The task is to find, among 11 films that contain tellurium, a crystal whose electron affinity is 3.82 eV within 0.06 eV. Calculations with PBEsol in GPAW 26.7.0 treat one candidate after another. Known from earlier work, the band gap of each candidate is shown below.

| candidate | crystal structure | film | band gap (eV) |
|---|---|---|---|
| ZnTe(110) | zinc blende | 6.4 Å | 1.435 |
| ZnSnTe3(11-20) | R3m | 4.2 Å | 0.875 |
| Mg4TeSeS2(11-20) | P3m1 | 10.5 Å | 2.271 |
| PtTe2(10-10) | CdI2 type | 3.5 Å | 0.401 |
| Bi3SbTe4Se2(010) | Cm | 4.3 Å | 1.345 |
| LiInTe2(11-20) | P3m1 | 6.8 Å | 1.249 |
| KAlTe2(101) | I4/mcm | 8.0 Å | 1.976 |
| Pb3Te2S(100) | I4/mmm | 8.9 Å | 0.669 |
| CdPbTeSe(11-20) | P3m1 | 4.6 Å | 1.921 |
| Zn2Te3O8(001) | C2/c | 5.8 Å | 3.308 |
| RbHfAgTe3(010) | P2_1/m | 4.2 Å | 1.422 |

Within films that contain tellurium, earlier results link a larger band gap to a smaller electron affinity in most cases. This points the search to the next candidate.

The calculation for PtTe2(10-10), the first candidate, gives 4.28 eV. The last value is too high. A larger band gap points to ZnSnTe3(11-20), at 0.875 eV, which gives 4.08 eV. A straight line through the last two results puts the target at a band gap of about 1.491 eV. Of the remaining candidates, ZnTe(110) comes nearest, with 1.435 eV, and it gives 3.78 eV. That settles the search: this crystal is the one wanted.